### A target density among crystals of space group Pm that contain sulfur

The question now is which of 10 crystals of space group Pm that contain sulfur has a density of 3.516 g/cm³, to within 0.200 g/cm³. I calculate the density with r2SCAN+D3(BJ) in VASP, one candidate at a time. What I have to start with is the mean atomic mass of each candidate, listed below.

| candidate | mean atomic mass (u) |
|---|---|
| Al7GaTe3Se3S2 | 59 |
| Al8Se7S | 50 |
| HfPt3Se5S3 | 105 |
| WTeS | 114 |
| Sn4Te5S3 | 101 |
| HfW2MoSe4S4 | 91 |
| W3MoSe4S4 | 91 |
| Au2C2SN2O | 62 |
| Hg4Se3S | 134 |
| Mo2Sn2Te5S3 | 97 |

Earlier results tell me that, for crystals of space group Pm that contain sulfur, the density mostly follows the mean atomic mass. This guides which candidate I try next. To begin, I calculate HfPt3Se5S3 and obtain a density of 8.067 g/cm³. Since the value lies above the target, I choose a crystal with a lower mean atomic mass. This is Al7GaTe3Se3S2 (59 u), which gives 3.717 g/cm³. Too high, then. I move to Al8Se7S, whose mean atomic mass is lower at 50 u, and get 3.398 g/cm³. This is close enough to the target of 3.516 g/cm³, so I stop here with this crystal after three runs.